**Selecting from crystals that contain sulfur by density**

Exercise: search 13 crystals that contain sulfur for a density of 7.2 g/cm³. The tolerance is 0.1 g/cm³. We calculate one candidate at a time with PBE+D3(BJ) in GPAW. The following table lists the mean atomic mass of each candidate, which is known beforehand.

| candidate | structure | mean atomic mass (u) |
|---|---|---|
| WMo2SeS5 | P3m1 | 68 |
| Mo4TeSe5S2 | P3m1 | 81 |
| NbW2MoS8 | P3m1 | 68 |
| NbCoS4 | P-6m2 | 47 |
| TiTaMo2S8 | P3m1 | 56 |
| Ta2Nb2Se7S | Cm | 94 |
| ReMo3S8 | Pmm2 | 61 |
| ZrHfTiS6 | R3 | 57 |
| HfMoS4 | P-6m2 | 67 |
| Ta2Pt2Se7S | Pm | 111 |
| Mo4Te2Se5S | P3m1 | 89 |
| ReMo3Se2S6 | P3m1 | 69 |
| TiTaSe2S2 | P3m1 | 75 |

Earlier results for crystals that contain sulfur show a trend. Those with a higher mean atomic mass mostly have a higher density. We use this to guide the choice.

A first calculation for ZrHfTiS6 yields a density of 4.6 g/cm³. The last result lies below the target. We pick Ta2Nb2Se7S, since its mean atomic mass of 94 u is higher. Its result is 7.4 g/cm³. The linear estimate gives a mean atomic mass of 91 u. The best match left is Mo4Te2Se5S, at 89 u. The calculation gives 7.3 g/cm³. The tolerance is met. We have found the crystal after three runs.